Here the question is at which biaxial strain in the (10-10) plane the density of YSc4N5 (R-3m) comes to 4.677 g/cm³ (within 0.010 g/cm³). Calculations with PBEsol in Quantum ESPRESSO provide the answer. Runs are available at -1.6, -0.8, 0, +0.8 and +1.6 % and at no other settings.

Beginning at 0 %, we find 4.789 g/cm³.

The value so far is too high. Since stretching a crystal usually lowers its density, the next run moved to +1.6 %, which gave 4.675 g/cm³. This meets the target of 4.677 g/cm³ within the tolerance, which concludes the search.